The strain along [001] under uniaxial stress that gives SnSb2Te4 (I-4m2) a chosen mean nearest-neighbour distance

At which strain along [001] under uniaxial stress does the mean nearest-neighbour distance of SnSb2Te4 (I-4m2) reach 2.995 Å? A deviation of 0.002 Å is allowed. The runs use PBEsol in VASP 6.6.1. The settings at which a calculation may be performed are restricted to -3, -2, -1 and 0 %.

At -1 %, the first run yields 3.026 Å.

So far the result was too high. It is known that stretching a crystal usually moves its atoms apart. That pointed to -2 % as the next setting. The run gave 3.010 Å.

Draw a straight line through the last two results. It meets the target near -2.9 %. The closest setting is -3 %, which gives 2.994 Å.

The target is met within the tolerance. That ends the search after three runs.